For NiAs (NiAs type), the pressure required to bring the volume per atom to 14.283 Å³, within 0.050 Å³, was established by a series of PBE calculations with VASP 6.6.1. The available settings are restricted to 0, 2.5, 5 and 10 GPa.

A value of 14.544 Å³ resulted from the initial run at 0 GPa.
The value obtained so far was too high. Since pressure lowers the volume per atom, the search moved to 5 GPa, which gave 14.040 Å³.
A linear estimate from the previous two runs suggests 2.6 GPa. Accordingly, 2.5 GPa was chosen as the nearest available setting, yielding 14.279 Å³.
With this value, the target is reproduced within the tolerance, and the search was terminated.